Among 8 crystals that contain silicon, the search is for a crystal with a density of states near the Fermi level of 0.744 states/eV per atom, allowing 0.040 states/eV per atom. Each candidate's density of states near the Fermi level is computed in turn with LDA in GPAW 26.7.0. Previous calculations have established the volume per atom of all the candidates, which are summarised in the table below.

| candidate | structure | volume per atom (Å³) |
|---|---|---|
| TiNbSiGe | Pm | 15.051 |
| ZrFe2Si2 | I4/mmm | 13.127 |
| Si5C3 | P-4m2 | 11.959 |
| Ti3NbSi2Ge2 | Pmmm | 14.825 |
| Si4GeC | Imm2 | 16.646 |
| TiNbSi4 | F222 | 13.858 |
| MnCr3Si4 | R3 | 11.376 |
| IrSi | CsCl type | 13.010 |

Earlier results for crystals that contain silicon show that those with a larger volume per atom mostly have a lower density of states near the Fermi level, and this guides the choice among the candidates.

1. Beginning with IrSi, the density of states near the Fermi level is found to be 1.109 states/eV per atom.
2. The result exceeds the target, and the search turns to a larger volume per atom. The choice is Ti3NbSi2Ge2, at 14.825 Å³, which yields 0.609 states/eV per atom.
3. A linear estimate from the last two results gives a volume per atom of about 14.335 Å³. TiNbSi4 is nearest among those left. Its volume per atom is 13.858 Å³, and it gives 0.253 states/eV per atom.
4. The result for TiNbSi4 moved away from the target, against the rule of thumb, so the volume per atom is evidently not all that counts. The search continues. Since the value is too low, the next candidate should have a smaller volume per atom. ZrFe2Si2, with 13.127 Å³, gives 0.761 states/eV per atom.

That matches the target of 0.744 states/eV per atom, so this crystal is the one being looked for.